The aim is to find the strain along [100] under uniaxial stress at which Sr2TiSnO6 (I4/m) has a band gap of 3.05 eV, within 0.01 eV. Each run is an RPBE calculation in VASP. The structures come from an earlier relaxation with PBEsol. Only -1.6, -0.8, 0, +0.8 and +1.6 % are possible as settings for the runs.

The first run, at 0 %, gives 3.11 eV. That is too high. One run does not show which way to go, so a second run is made at −1.6 %. It gives 3.15 eV.

A straight line through the last two points crosses the target at about +2.40 %. Of the available settings, +1.6 % is nearest. It gives 3.05 eV. With 3.05 eV at +1.6 %, the target of 3.05 eV is met. In total, three runs were made.